I looked for the pressure at which the mean nearest-neighbour distance of Sc3BN4 (Pm) comes to 1.8254 Å, within 0.0007 Å, using PBEsol in GPAW. The setup allows runs at 0, 3, 6 and 9 GPa and at no other settings.

At 0 GPa, the first run gives 1.8321 Å. The value so far is too high. Since pressure usually brings the atoms closer together, the next run was 6 GPa, which gave 1.8257 Å. The result is within the tolerance. The search is finished after two runs.